We ask what share of Ge replaced by Sn brings the band gap of SiGe3O8 (C2) to 2.75 eV, allowing a deviation of 0.06 eV. The answer is sought through calculations with PBEsol in VASP. It should be kept in mind that the available settings are restricted to 0, 33.3, 66.7 and 100 %, and no calculation can be performed between or beyond them.

At 0 %, the starting point, the result is 3.75 eV. The search began at an end of the available settings, where the result proved too high. With every remaining option on the opposite side, the natural next step was 66.7 %, and it produced 2.63 eV. The results at 0 % and 66.7 % enclose the target, and the run at 33.3 %, between these settings, gives 2.91 eV. The search ends without a setting that meets the tolerance. The neighbouring settings 33.3 % and 66.7 % give results on either side of 2.75 eV, but neither lies close enough to it. The nearer of the two is 66.7 %, with 2.63 eV, and a straight line between the two results reaches 2.75 eV at about 52 %.